### Finding the right strain along [100] under uniaxial stress for a chosen volume per atom in ZrTi2N3 (I4/mmm)

At which strain along [100] under uniaxial stress does the volume per atom of ZrTi2N3 (I4/mmm) reach 10.098 Å³, within 0.020 Å³? Calculations with PBEsol in VASP can answer this. Runs were possible at a fixed set of settings only. These were -4.5, -3, -1.5 and 0 %.

The first run is at -3 %. It gives 10.130 Å³. It is known that stretching a crystal usually gives it more volume. With the value too high, the search turns to -4.5 %. The result there is 10.054 Å³. The best the search can offer is -3 %, with 10.130 Å³. It is not within the tolerance. The target of 10.098 Å³ lies between the results for the neighbouring settings -4.5 % and -3 %. On a straight line between those results, it would be reached at about -3.6 %.